Among 13 crystals that contain copper, one with a phonon-limited resistivity at 300 K of 4.40 μΩ cm within 0.70 μΩ cm is sought. Candidates are calculated one after the other with r2SCAN using the unnamed plane-wave code. Values of the Drude plasma energy, obtained in earlier calculations, are available for all candidates and are given below.

<table>
<tr><th>candidate</th><th>Drude plasma energy (eV)</th></tr>
<tr><td>CuSnSb (Pmn2_1)</td><td>6.0</td></tr>
<tr><td>Al5Cu (Pmmm)</td><td>10.0</td></tr>
<tr><td>Al2Cu3Ag (P3m1)</td><td>7.4</td></tr>
<tr><td>TiCu4Ru (F-43m)</td><td>2.5</td></tr>
<tr><td>AlCu (R-3m)</td><td>8.2</td></tr>
<tr><td>Cu4PdSn (F-43m)</td><td>6.1</td></tr>
<tr><td>InNiCu2 (P4/mmm)</td><td>6.7</td></tr>
<tr><td>AlCuRh (half-Heusler)</td><td>5.5</td></tr>
<tr><td>Cu4AuSn (F-43m)</td><td>7.3</td></tr>
<tr><td>Al2CoCu (Heusler)</td><td>6.3</td></tr>
<tr><td>InNi2Cu (P4/mmm)</td><td>4.5</td></tr>
<tr><td>CuPt (R-3m)</td><td>7.2</td></tr>
<tr><td>Al2CuRu (P4/mmm)</td><td>5.8</td></tr>
</table>

The choice of candidates draws on earlier results for crystals that contain copper, which indicate that a higher Drude plasma energy mostly goes together with a lower phonon-limited resistivity at 300 K. For Al2Cu3Ag, the first crystal considered, the phonon-limited resistivity at 300 K comes out as 6.48 μΩ cm. This value is too high, so a crystal with a higher Drude plasma energy is considered next: AlCu, whose Drude plasma energy is 8.2 eV. It gives 5.55 μΩ cm. The straight line defined by the last two results reaches the target at a Drude plasma energy of approximately 9.2 eV. The next calculation is therefore made for Al5Cu, whose Drude plasma energy of 10.0 eV is closest, and gives 4.46 μΩ cm. With this result, the crystal sought has been found, the target of 4.40 μΩ cm having been met after three runs.